Aim: a crystal among 11 crystals that contain zinc with a band gap of 2.003 eV, within 0.070 eV. Method: HSE06@PBE in GPAW, one candidate at a time. Before these calculations, I had relaxed the crystal structures with PBE.

The candidates and their known mean atomic masses:

```
candidate,structure,mean atomic mass (u)
ZnO,P6_422,41
MgZn2O3,Imm2,34
ZnWO4,P2/c,52
Zn2CdTe3,P3m1,104
Mg3Zn2Be3S8,C2/m,30
ZnSiP2,I-42d,39
MgZn3Sn2Se3S3,P31m,66
Zn3Cd3TeSe3S2,P31m,80
Zn6SeS5,P3m1,53
Mg3Zn3Hg2Se4S4,P1,70
Zn4AlInO7,P6_3/mmc,40
```

I guide the choice by a trend seen in earlier results for crystals that contain zinc: those with a higher mean atomic mass mostly have a smaller band gap.

1. I begin with ZnWO4 and obtain a band gap of 4.670 eV.
2. Too high. The next candidate has a higher mean atomic mass: Zn2CdTe3 (104 u). The result is 1.455 eV.
3. Too low. The next candidate has a lower mean atomic mass: Zn3Cd3TeSe3S2 (80 u). The result is 1.688 eV.
4. A straight line through the last two results puts the target at a mean atomic mass of about 48 u. Among the remaining candidates, Zn6SeS5 comes nearest (53 u). It gives 2.517 eV.
5. From a straight line through the previous two points, I expect the target at a mean atomic mass of roughly 70 u. I calculate Mg3Zn3Hg2Se4S4 (70 u), the nearest one left, and obtain 2.018 eV.

At 2.018 eV, Mg3Zn3Hg2Se4S4 meets the target of 2.003 eV. I needed five runs.